**A screen of point defects in crystals that contain arsenic by change in volume per atom**

This page records a search among 10 point defects in crystals that contain arsenic for a change in volume per atom of -1.085 % (tolerance 0.100 %). Each candidate was calculated individually with rSCAN as implemented in VASP. Values of the distance to the site's neighbours from earlier calculations are available for all candidates and are shown in the table.

| candidate | crystal structure | defect | mean distance to neighbours (Å) |
|---|---|---|---|
| AlGaIn2As4 | R3m | Ge-doped, cell of 32 atoms | 2.550 |
| ZnSnAsP | Pmm2 | Cd-doped, cell of 32 atoms | 2.575 |
| MoAs2 | C2/m | 25% Ta | 2.827 |
| K2SnAs2S6 | P-3 | 16.7% Cl | 2.892 |
| Al4SbAs2P | Pmm2 | Se-doped, cell of 32 atoms | 2.561 |
| Ga4InAs3P2 | R3m | 16.7% Bi | 2.698 |
| LaNi2As2 | P4/nmm | 25% Si | 2.405 |
| Zr2AlAsTe2 | P-4m2 | Ga-doped, cell of 24 atoms | 2.781 |
| AlTlAsP | P3m1 | 25% Sn | 2.822 |
| RbZn4As3 | P4/mmm | 25% Ga | 2.573 |

For point defects in crystals that contain arsenic, earlier results indicate that the change in volume per atom is mostly larger where the distance to the site's neighbours is larger. The choice of candidates follows this tendency.

The value obtained for Cd-doped ZnSnAsP, the starting candidate, is 1.526 %. The next candidate is LaNi2As2 with 25% Si, selected for its smaller distance to the site's neighbours of 2.405 Å, since the previous value was too high. Its result is -1.059 %. This crystal meets the target within the tolerance and is the one sought.